**Strain along [001] under uniaxial stress needed for a chosen mean nearest-neighbour distance in Sr2TiO4 (I4/mmm)**

Target: a mean nearest-neighbour distance of 2.108 Å for Sr2TiO4 (I4/mmm), within 0.001 Å. I vary the strain along [001] under uniaxial stress and calculate with PET-MAD-S 1.6, using UPET. I can only run the calculation at -1.5, -1, -0.5 and 0 %.

The first run, at -1.5 %, gives 2.099 Å. Current result: too low. Because stretching a crystal usually moves its atoms apart, the next setting is -1 %. It gives 2.103 Å. Drawing a straight line through the last two results, I expect the target at about -0.38 %. At -0.5 %, the nearest setting, the result is 2.108 Å. This is close enough to 2.108 Å. The search ends after three runs.